### Finding the pressure at which Si6GeSn (P-42m) reached a chosen volume per atom

The question was at which pressure Si6GeSn (P-42m) would have a volume per atom of 22.223 Å³, to within 0.030 Å³. Calculations with PBE in the unnamed code were used to answer it. For this question, the available settings were 0, 0.5, 1, 1.5 and 2 GPa, and each run used one of these values.

A first run was made at 0 GPa. It gave 22.519 Å³. At this point the value was too high. From physics, pressure lowers the volume per atom. Following this, 0.5 GPa was run next and gave 22.372 Å³. A straight line through the last two runs reached the target at about 1.01 GPa. The nearest available setting was 1 GPa, which gave 22.230 Å³. This met the target: at 1 GPa, the value was 22.230 Å³, after three runs in total.